Searching point defects in crystals that contain aluminium for a given maximum gap near the Fermi level

To find which of 15 point defects in crystals that contain aluminium reaches a maximum gap near the Fermi level of 2.40 eV (within 0.08 eV), I ran PBE in the unnamed plane-wave code on one candidate after another.

Here is the distance to the site's neighbours for each candidate, taken from earlier calculations:

| candidate | crystal structure | defect | mean distance to neighbours (Å) |
|---|---|---|---|
| AlInHgSe2S2 | C2 | Ga-doped, cell of 35 atoms | 2.43 |
| Al2GaInO6 | Cm | 25% Cd | 2.25 |
| AlGa2InO6 | Cm | Si-doped, cell of 30 atoms | 1.67 |
| AlIn5As2P4 | Cm | Sn-doped, cell of 36 atoms | 2.65 |
| AlGaIn2O6 | P-6m2 | Zn-doped, cell of 30 atoms | 2.15 |
| Sc4AlInN6 | C2/m | Cd-doped, cell of 24 atoms | 2.34 |
| ZnAlInSe4 | I-4 | N-doped, cell of 35 atoms | 2.00 |
| Sr4TaAlO8 | C2/m | 12.5% N | 2.06 |
| Mg3AlGaO6 | R3m | N-doped, cell of 44 atoms | 1.86 |
| Al2O3 | C2/m | Ga-doped, cell of 40 atoms | 1.85 |
| Al4SbAsP2 | Pm | 8.33% Si | 2.44 |
| InAlN2 | Cm | Sb-doped, cell of 36 atoms | 2.48 |
| AlGaO3 | R32 | 16.7% N | 2.01 |
| AlGa2P3 | Imm2 | Se-doped, cell of 30 atoms | 2.56 |
| GaAlP2 | R3m | N-doped, cell of 28 atoms | 1.97 |

For point defects in crystals that contain aluminium, earlier results show that those with a larger distance to the site's neighbours mostly have a smaller maximum gap near the Fermi level, so I used that to guide the choice.

The first candidate is Ga-doped Al2O3, and its maximum gap near the Fermi level comes out as 4.19 eV. This is too high, so a crystal with a larger distance to the site's neighbours is next: Ga-doped AlInHgSe2S2, with 2.43 Å. It gives 1.25 eV. Fitting a straight line to the last two results, the target should be at a distance to the site's neighbours of roughly 2.20 Å. The closest remaining candidate is Al2GaInO6 with 25% Cd (2.25 Å), which gives 2.38 eV. This crystal is the one I was searching for.